Among 9 crystals of two elements, the search looks for a density of 10.1 g/cm³, within 0.3 g/cm³. Each candidate receives its own calculation with PET-OMat-S in UPET. The candidates and their known mean atomic masses are as follows.

```json
[
  {"candidate": "BaSb2 (P2_1/m)", "mean atomic mass (u)": 127.0},
  {"candidate": "Au3Ge (Fm-3m)", "mean atomic mass (u)": 165.9},
  {"candidate": "Si5C3 (Cmm2)", "mean atomic mass (u)": 22.1},
  {"candidate": "V2In (I4/mmm)", "mean atomic mass (u)": 72.2},
  {"candidate": "InAg3 (C2/m)", "mean atomic mass (u)": 109.6},
  {"candidate": "GaRu (CsCl type)", "mean atomic mass (u)": 85.4},
  {"candidate": "AlGa (Pm)", "mean atomic mass (u)": 48.4},
  {"candidate": "Mg3P2 (Pn-3m)", "mean atomic mass (u)": 27.0},
  {"candidate": "PtAs2 (Pa-3)", "mean atomic mass (u)": 115.0}
]
```

Among crystals of two elements, a higher mean atomic mass mostly goes with a higher density, according to earlier results. The search uses this to choose candidates. The search starts with AlGa, whose density comes out at 4.6 g/cm³. Since the value lies below the target, the search picks InAg3, whose mean atomic mass of 109.6 u is higher. It gives 9.4 g/cm³. A straight line through the last two results reaches the target at a mean atomic mass near 118.5 u. Nearest among those left is PtAs2 (115.0 u), with a result of 10.3 g/cm³. This crystal meets the target of 10.1 g/cm³, so no further candidate follows.